Target: a mean nearest-neighbour distance of 2.02 Å, within 0.02 Å. Candidates: 11 crystals that contain tungsten. Method: PBEsol in VASP, one candidate per run.

The candidates and their known mean atomic masses:

```
candidate         mean atomic mass (u)
GaWN2 (P6_3/mmc)                  70.4
K3W4O12 (Im-3m)                   55.0
Zr3WO8 (P1)                       48.8
HfWO5 (Pmm2)                      63.2
TaFe2W (Heusler)                 119.1
RuWN2 (R-3m)                      78.2
WBC (P-6m2)                       68.9
HfWSiC (R3m)                     100.6
HfWO4 (Pmmm)                      71.1
Hf3WC4 (Pm-3m)                    95.9
WSiGe2O8 (Cmm2)                   40.4
```

The search is guided by earlier results for crystals that contain tungsten, in which a higher mean atomic mass mostly came with a larger mean nearest-neighbour distance.

The calculation for WBC comes first and yields 1.92 Å. Too low. A crystal with a higher mean atomic mass is chosen, RuWN2 (78.2 u), and gives 2.14 Å. By a linear estimate, the target corresponds to a mean atomic mass of about 73.1 u. Among the remaining crystals, HfWO4 at 71.1 u is closest. It gives 2.02 Å. The search ends with this crystal.